Finding the pressure that gives NaZnCO3F (P-6m2) a chosen minimum direct gap

The question is which pressure brings the minimum direct gap of NaZnCO3F (P-6m2) to 4.836 eV, within 0.020 eV. Runs with G0W0@PBE in VASP are used to find it. The crystal structures had been relaxed with r2SCAN before these calculations. Only the settings 0, 2, 4 and 6 GPa are accessible in the calculations.

Starting at 0 GPa, the calculation returns 4.556 eV. The first run was made at an extreme setting. Its result was too low. This left only the settings on one side as candidates. The next choice was 4 GPa, which gave 4.833 eV. The target was 4.836 eV, and this result lies within the tolerance. The search therefore ends.